Which of the crystals that contain manganese has the wanted formation energy

Here, 11 crystals that contain manganese are candidates, and the task is to find one whose formation energy is -1.99 eV/atom, within 0.08 eV/atom. Formation energy is calculated for each in turn with PBE in GPAW. The table lists the mean atomic mass of each candidate, which is already known.

```
candidate   structure  mean atomic mass (u)
Mn6AlGaC2       Fm-3m                  45.0
MnAlInCu         P4mm                  65.1
MgMn2O4          Fddd                  28.3
La2MnAl8       P4/mmm                  49.9
MnFeNi4Pt2      P-4m2                  92.0
NaMn2InS4       I-42m                  47.0
TiMnCd2O6      P4/mmm                  42.4
MnP         NiAs type                  43.0
Ba2HfMnO6      P4/mmm                  60.4
MnNi2Mo        P4/mmm                  67.1
Na2MnO3          C2/m                  24.8
```

Guiding the choice here is a trend from earlier results for crystals that contain manganese, in which a higher mean atomic mass mostly comes with a higher formation energy. First, TiMnCd2O6 is calculated, giving -1.61 eV/atom. MgMn2O4 follows, as its mean atomic mass of 28.3 u is lower and the last result was too high. The result is -1.94 eV/atom. That value lies within the tolerance, and the search among crystals ends here after two runs.